### Finding the biaxial strain in the (100) plane that gives Cu2HgI4 (I-42m) its target mean nearest-neighbour distance

At which biaxial strain in the (100) plane does the mean nearest-neighbour distance of Cu2HgI4 (I-42m) hit 2.7095 Å, within 0.0005 Å? We find out by running GFN1-xTB calculations in tblite. Keep in mind that the calculations can only be done at -2.4, -1.2, 0, +1.2 and +2.4 %.

At 0 %, the first result is 2.7053 Å. So far the result is too low. We know that stretching a crystal usually moves its atoms apart, so that points to +2.4 % as the next setting. It gives 2.7105 Å. Since 0 % and +2.4 % bracket the target, we try +1.2 %, which sits between them, and get 2.7078 Å. Between +1.2 % and +2.4 % the result crosses 2.7095 Å, but there is no setting in between, and neither end is close enough. We report +2.4 %, which gives 2.7105 Å. A linear estimate places the target near +2.0 %.